## Which pressure gives the target minimum direct gap for ZnSnO2 (P4mm)

The target was a minimum direct gap of 2.440 eV for ZnSnO2 (P4mm), with a tolerance of 0.050 eV, and the setting to find was the pressure. All runs used GLLB-SC in GPAW. All structures had been relaxed with rev-vdW-DF2 first, and the calculations here were done on those. I was limited to runs at 0, 2, 4 and 6 GPa, so no intermediate settings were tried.

At 0 GPa, the first result was 3.132 eV. The result from the first run, made at an end setting, was too high. Because no setting existed past that end, the search could only continue in one direction, and 4 GPa gave 2.426 eV. That was within the tolerance of the target, so the search stopped there.